Our aim was to find a candidate among 14 crystals of space group Im-3m with a transverse speed of sound within 0.09 km/s of 1.65 km/s. The calculations were done one crystal at a time in UPET 0.3.1 with PET-OMAD-S.

We start from the volumes per atom of the candidates, which were calculated before:

\begin{tabular}{lr}
\hline
candidate & volume per atom (Å³) \\
\hline
YSc3Cu4 & 17.43 \\
Al4Co3Os & 11.90 \\
Ti4Fe3Re & 13.08 \\
AgTe3 & 27.37 \\
Nb7Au & 17.35 \\
AlRu4Ge3 & 13.29 \\
Sc4CuRu3 & 15.97 \\
Al4CoRu3 & 12.73 \\
Sc3ZrRu4 & 16.03 \\
SrCa3Pb12 & 29.12 \\
Mg4AuRh3 & 15.09 \\
K3W4O12 & 12.42 \\
Al4Ni3Pt & 12.52 \\
Al4RhIr3 & 13.29 \\
\hline
\end{tabular}

For crystals of space group Im-3m, a larger volume per atom usually goes along with a lower transverse speed of sound, based on earlier results. This helped us choose the next candidate.

We started with SrCa3Pb12, which gives 1.25 km/s. This is too low, so next we tried a crystal with a smaller volume per atom: AgTe3, whose volume per atom is 27.37 Å³. It gives 1.66 km/s. This matches 1.65 km/s within the tolerance, so the search is over.